The target is an electron mean free path at 300 K of 3.26 nm, with a tolerance of 0.20 nm, among 11 crystals that contain sulfur. Each candidate is calculated separately with PBEsol in the unnamed code.

Earlier calculations give the Drude plasma energy for every candidate, listed below.

```
candidate        Drude plasma energy (eV)
YS (rock salt)                       6.97
Sc2GeS (R-3m)                        2.98
VS (WC type)                         4.73
ZrS (P4/nmm)                         6.33
LaS (rock salt)                      5.86
TiS (NiAs type)                      3.37
ScS (rock salt)                      6.81
Zr2S (P6_3/mmc)                      2.73
Y3Sb2S (P-3m1)                       3.35
Sc2SeS (R-3m)                        4.04
TiS (P4/nmm)                         5.23
```

In earlier results for crystals that contain sulfur, the Drude plasma energy and the electron mean free path at 300 K mostly move in opposite directions. A higher Drude plasma energy therefore points to a shorter electron mean free path at 300 K, and that guides the choice.

For Y3Sb2S, the first candidate, the result is 7.76 nm.

To bring the value down, the next candidate has a higher Drude plasma energy: ScS (6.81 eV). The result is 3.14 nm.

That result is within the tolerance of the target, so this is the crystal the search was after.